For Ba3ZrTi2O9 (Amm2), the biaxial strain in the (100) plane that gives a band gap of 2.848 eV, within 0.010 eV, is sought with PBE calculations in GPAW. Available settings for runs: 0, +1, +2 and +3 %, and none in between.

At 0 %, the result is 2.687 eV. The first run used the extreme setting and gave a value that is too low, so only settings on one side remain. The next is +1 %, which gives 2.768 eV.

A linear estimate from the last two runs puts the target near +2.0 %. The closest setting, +2 %, yields 2.854 eV. That is close enough to 2.848 eV, within tolerance, so no further run is made.